The density of states near the Fermi level of ZnNi (P4/mmm) should come to 0.59 states/eV per atom, give or take 0.09 states/eV per atom. We vary the share of Zn replaced by Pt and compute the density of states near the Fermi level with PBE in Quantum ESPRESSO 7.5. The search is limited to 0, 33.3, 66.7 and 100 %. Runs at other settings are not possible.

First run: 66.7 %, giving 1.19 states/eV per atom.

The result is above the target. A single run cannot tell the direction, so the next one is at 0 %. It gives 0.38 states/eV per atom.

The results at 0 % and 66.7 % bracket the target. The run at 33.3 %, in between, gives 0.83 states/eV per atom.

Between 0 % and 33.3 % there is no further setting to try. Their results enclose the target of 0.59 states/eV per atom, yet neither meets the tolerance. The best is 0 %, at 0.38 states/eV per atom. A linear estimate puts the target at about 16 %.

All runs described above are listed here in order.

```
share replaced (%)  DOS within 0.4 eV of the Fermi level (states/eV per atom)
66.7                                                                     1.19
0                                                                        0.38
33.3                                                                     0.83
```